This section searches for the pressure that gives MgS (rock salt) a lattice parameter a of 5.100 Å, within 0.010 Å, using LDA in GPAW. The available settings are 0, 3, 6, 9 and 12 GPa. Calculations at any other setting cannot be requested.

The search begins with a run at 0 GPa, which gives 5.127 Å. So far the result is too high, and pressure usually shortens the lattice parameters. The search therefore moves to 6 GPa, on the side that corrects this, and obtains 5.021 Å. The runs at 0 GPa and 6 GPa fall on either side of the target. At 3 GPa, which lies between them, the result is 5.070 Å. The search ends without a setting inside the tolerance. The target of 5.100 Å falls between the results of 0 GPa and 3 GPa, two neighbouring settings, but neither lands close enough. The better of them is 0 GPa, at 5.127 Å. Linear interpolation between the two results gives about 1.4 GPa for the target.

The table below lists every run described above, in the order in which it was made.

\begin{tabular}{lr}
\hline
pressure (GPa) & a (Å) \\
\hline
0 & 5.127 \\
6 & 5.021 \\
3 & 5.070 \\
\hline
\end{tabular}